The question here is at which pressure the band gap of Mg2Zn3O5 (R-3m) reaches 1.81 eV, within 0.01 eV, and we answer it with PBE calculations in VASP. We're limited here, because the only settings available for a run are 0, 3, 6 and 9 GPa.

Our opening run at 9 GPa yields 1.89 eV.
The first run lay at the limit of the available settings, and its value is too high. Of the settings left, 6 GPa is taken next. The result is 1.81 eV.
That is within the tolerance of the target, so the search stops here.